Setting the maximum zone-centre phonon frequency without LO shift of Li2CuBi (Heusler) through the pressure

Search over pressure for Li2CuBi (Heusler), target maximum zone-centre phonon frequency without LO shift 421.96 cm⁻¹ within 6.00 cm⁻¹, using PET-MAD-S 1.6 in UPET. Settings other than 0, 4, 8, 12 and 16 GPa cannot be run.

The first setting, 8 GPa, gives 397.68 cm⁻¹. The result is too low. To find the direction, a run at 12 GPa follows: 425.22 cm⁻¹. This is within tolerance, and the search ends after two runs.